### A survey of crystals of space group Pm for a prescribed electronic permittivity

Among 9 crystals of space group Pm, a crystal is sought with an electronic permittivity of 4.32, within a tolerance of 0.10. The electronic permittivity of each candidate is calculated in turn with r2SCAN, using the unnamed plane-wave code.

For each candidate, the minimum direct gap has been determined in earlier calculations. These values are collected below.

| candidate | minimum direct gap (eV) |
|---|---|
| Si7PbC8 | 1.306 |
| Si7GeC8 | 2.412 |
| Mg4Te3Se | 2.706 |
| TaNbV2O10 | 2.226 |
| Al5Ga3N8 | 3.781 |
| GaAl3N4 | 4.146 |
| Si7SnC8 | 1.932 |
| HfSi7C8 | 2.274 |
| Ba4ClF7 | 6.728 |

Among crystals of space group Pm, a larger minimum direct gap has in earlier results mostly gone together with a lower electronic permittivity. The search draws on this tendency.

The first calculation, for Si7GeC8, gives an electronic permittivity of 6.74. Since the value exceeds the target, the next candidate should have a larger minimum direct gap. The choice falls on GaAl3N4 (4.146 eV), which gives 4.47. Being too high, this value points to a crystal with a larger minimum direct gap. Ba4ClF7, with 6.728 eV, is calculated next and gives 2.45. The search concluded without a result after three runs. Taken together with the guiding criterion, the computed values indicate a minimum direct gap between 4.146 eV and 6.728 eV for the sought crystal, but no untried candidate lies within that range. Of the crystals studied, GaAl3N4 came nearest, with 4.47.